The volume per atom of GaAlN2 (P3m1) as a function of the biaxial strain in the (11-20) plane

At what biaxial strain in the (11-20) plane does the volume per atom of GaAlN2 (P3m1) come to 11.07 Å³, within a tolerance of 0.02 Å³? This is settled by calculations at the PBE level in the unnamed code. Calculations are, however, available only at -2.4, -1.6, -0.8 and 0 %, so the answer must be drawn from these settings alone.

The calculation at -1.6 % returns 10.96 Å³.

Because stretching a crystal usually gives it more volume, a value that is too low indicates which side of the range to explore. The next run, at 0 %, yields 11.20 Å³.

Drawing a straight line through the two most recent results, one expects the target at roughly -0.87 %. At -0.8 %, the nearest available setting, the value is 11.08 Å³.

The target of 11.07 Å³ is reached at -0.8 %, with a value of 11.08 Å³, after three runs.